Shear modulus across crystals of two elements: finding a suitable candidate

Target: a shear modulus of 170.2 GPa, within 7.0 GPa. Candidates: 13 crystals of two elements. Method: r2SCAN+rVV10 in the unnamed plane-wave code, one crystal per run. The volumes per atom of the candidates, known from earlier calculations, are as follows:

| candidate | volume per atom (Å³) |
|---|---|
| HfN (rock salt) | 11.50 |
| SiSn (Imm2) | 28.35 |
| TaC (rock salt) | 11.04 |
| CdCl2 (R-3m) | 24.66 |
| WSe2 (P6_3/mmc) | 20.67 |
| AlNi (CsCl type) | 11.66 |
| Ge3Sn (P-4m2) | 25.48 |
| TaC (NiAs type) | 11.64 |
| PbTe (rock salt) | 34.17 |
| PbS (rock salt) | 26.22 |
| TiAl (P4/mmm) | 15.97 |
| WSe3 (Cmcm) | 24.54 |
| PbI2 (P3m1) | 42.40 |

We rely on a trend seen earlier for crystals of two elements: where the volume per atom is larger, the shear modulus is mostly lower. This helps decide which candidate comes next. The calculation for Ge3Sn, our first candidate, returns 42.4 GPa. Since the value is too low, the next choice is TaC (rock salt), whose volume per atom of 11.04 Å³ is smaller. It yields 232.0 GPa. According to a straight line through the two most recent results, the target corresponds to a volume per atom of about 15.75 Å³. The candidate closest to this value is TiAl, with 15.97 Å³, and it produces 79.8 GPa. The last two results, joined by a straight line, indicate a volume per atom of about 13.04 Å³. The next candidate is therefore AlNi, whose volume per atom of 11.66 Å³ is closest, and the calculation gives 85.0 GPa. The result falls short, so we pick HfN, with a smaller volume per atom of 11.50 Å³. Its result is 171.5 GPa. That meets the requirement, and this crystal is the one the search was after. The search took five runs.